To find which of 8 crystals that contain titanium has a density of states near the Fermi level of 0.58 states/eV per atom within 0.02 states/eV per atom, calculations with GAM in VASP 6.6.1 were carried out candidate by candidate. The mean atomic mass of each candidate is already known and is listed below.

| candidate | structure | mean atomic mass (u) |
|---|---|---|
| TiAl3Ni2 | P4/mmm | 41.03 |
| TiPt | CsCl type | 121.47 |
| TiMoN | Imma | 52.61 |
| KBaTi2O6 | Fm-3m | 36.82 |
| TiNb2CN2 | I4/mmm | 45.62 |
| TiCu | P4/nmm | 55.71 |
| TiP | rock salt | 39.42 |
| Ti2CuRu | P4/mmm | 65.09 |

The selection was guided by earlier results for crystals that contain titanium, in which a higher mean atomic mass is mostly accompanied by a higher density of states near the Fermi level.

1. For TiMoN, the first candidate, the calculation gave 0.64 states/eV per atom.
2. The target having been exceeded, TiAl3Ni2 was chosen for its lower mean atomic mass of 41.03 u. Its calculation gave 0.59 states/eV per atom.

Since the result corresponds to the target of 0.58 states/eV per atom, this crystal was taken as the one sought.